For AlP (zinc blende), the goal is a volume per atom of 20.447 Å³ within 0.004 Å³, and the share of Al replaced by Ga that gives it is sought through PBE+D3(BJ) calculations in SIESTA. The available settings were limited to 0, 25, 50, 75 and 100 %.

The search begins at 100 %, with a result of 20.533 Å³.

A value above the target came from the very first run, which used an extreme setting. Only the settings on the opposite side are left, and 75 % is tried next, giving 20.515 Å³.

Moving in the right direction but falling short, the search continues at 25 %, which gives 20.476 Å³.

That step was in the right direction yet too small. Going further, to 0 %, gives 20.448 Å³.

That result lies close enough to 20.447 Å³, so no further run is needed.